Locating the biaxial strain in the (001) plane at which ZrGeO4 (I4_1/a) attains a given minimum direct gap

For ZrGeO4 (I4_1/a), the question is which biaxial strain in the (001) plane brings the minimum direct gap to 3.50 eV, within 0.04 eV. This is answered by calculations with PBEsol in the unnamed code. Runs are limited to 0, +1.5, +3 and +4.5 %, and no intermediate settings are available.

Starting at +4.5 %, we obtain 3.25 eV.

At the extreme setting used first, the value was too low. Settings on one side are therefore the only ones left, and +1.5 % was tried next. It gave 3.76 eV.

A linear estimate from the last two results places the target near +3.0 %. We therefore run at +3 %, the closest available setting, and obtain 3.50 eV.

This agrees with the target of 3.50 eV within the tolerance, and the search ends after three runs.